The problem is to find the share of Pb replaced by Sn at which the longitudinal speed of sound of LaPb3 (Cu3Au type) reaches 2.92 km/s, within 0.04 km/s. Calculations with PBE in VASP are used to answer it. Runs may be carried out at 0, 33.3, 66.7 and 100 %, and at no other settings.

The first run, at 0 %, gives 2.71 km/s. The first run was placed at one end of the range of settings, and its result came out too low. Only settings on one side are left to try, so the search moves to 66.7 %, which gives 3.18 km/s. A straight line through the last two runs reaches the target at about 30 %. The nearest available setting is 33.3 %, which gives 2.92 km/s. This lies within the tolerance of the target, and the search ends here after three runs.

The table that follows records each of the preceding runs, listed in the order in which they were carried out.

```
share replaced (%)  longitudinal speed of sound (km/s)
0                                                 2.71
66.7                                              3.18
33.3                                              2.92
```